**Dependence of the band gap of Mo4Se3S5 (Cm) on the biaxial strain in the (100) plane**

At what biaxial strain in the (100) plane does the band gap of Mo4Se3S5 (Cm) come to 0.95 eV, within 0.01 eV? To find out, calculations were run with LDA in SIESTA. The crystal structures were relaxed beforehand with a different method, r2SCAN+D3(BJ). Calculations are available only at the settings -3.6, -2.4, -1.2 and 0 %.

A first calculation at 0 % gives a value of 0.77 eV. The result of the first run, made at an end of the range, is too low. Only settings on one side are left, and -2.4 % comes next, giving 0.89 eV.

A straight line fitted to the previous two runs crosses the target at about -3.6 %. The next calculation uses the closest available setting, -3.6 %, and yields 0.95 eV. The result falls within the tolerance, which ends the search after three runs.